## Which pressure gives BeTe (zinc blende) the wanted band gap

The question is at which pressure the band gap of BeTe (zinc blende) reaches 2.06 eV, within 0.02 eV. I answered it with PBE calculations in the unnamed plane-wave code. We can only run the calculations at -2, -1, 0, 0.9, 2.1, 4.5, 9, 15, 22.5 and 30 GPa.

Run one, at 9 GPa: 1.71 eV. This is below the target, and the direction is not yet known. A second run at 30 GPa gives 1.16 eV. From a straight line through the last two points, the target falls at about -4.36 GPa. At -2 GPa, the nearest setting, the result is 2.12 eV. A linear estimate through the last two runs gives about 0.00 GPa. 0 GPa is the nearest setting there, with 2.03 eV. A straight line through the last two runs reaches the target at about -0.67 GPa. The nearest available setting is -1 GPa, which gives 2.07 eV. That is close enough to 2.06 eV, so no further runs are needed.